The question is which of 10 crystals that contain iron reaches a density of 13.749 g/cm³ within 0.300 g/cm³. Each candidate gets its own PBE calculation in SIESTA. Below are the candidates with their known mean atomic mass.

```
candidate           mean atomic mass (u)
FeCoNi5Pd (P4/mmm)                    64
Ca2TaFeO6 (P4/mmm)                    41
MnFe4Pd2Pt (Pmmm)                     86
FeNi3 (C2/m)                          58
FeNi3Si4 (R3)                         43
Fe2CoAu (Pmmm)                        92
FeNi5 (P-3m1)                         58
LiFePt2 (P4/mmm)                     113
FeAuIr6 (P4/mmm)                     176
Zn3FeC4 (Immm)                        38
```

For crystals that contain iron, earlier results suggest that the density is mostly higher when the mean atomic mass is higher. I pick the next candidate with this in mind.

1. For FeNi3Si4, the first candidate, I get 6.307 g/cm³.
2. The value falls short, so the next candidate is LiFePt2, with the higher mean atomic mass of 113 u. I get 13.585 g/cm³.

This is the crystal I was looking for.